# Which of the crystals of space group Imm2 has the volume per atom we are after?

Here the goal is a volume per atom of 21.0 Å³, to within 0.7 Å³, and the candidates are 11 crystals of space group Imm2. Using r2SCAN in VASP, we calculate them one at a time.

The mean atomic mass of every candidate is already known:

| candidate | mean atomic mass (u) |
|---|---|
| Zn2Hg2PbS5 | 89.94 |
| Al3P2N | 26.15 |
| NbIrRu2O8 | 51.27 |
| Hf3Si3N8 | 52.27 |
| RbLaAs | 99.77 |
| Zn5Te2Se3 | 81.90 |
| Al3BiAs2 | 73.30 |
| Mg2CdSe2S | 58.50 |
| Hf2Ti2MoN5 | 61.87 |
| Si2Ge | 42.93 |
| GaIn4As5 | 90.36 |

Previous results give us a rule of thumb for crystals of space group Imm2. When their mean atomic mass is higher, their volume per atom is mostly larger too, and this guides the choice.

We start with Mg2CdSe2S, which comes out at 25.8 Å³. The result is above the target, so we turn to a crystal with a lower mean atomic mass, namely Si2Ge (42.93 u), which gives 20.9 Å³. So this is the crystal we set out to find, and it took two runs to get there.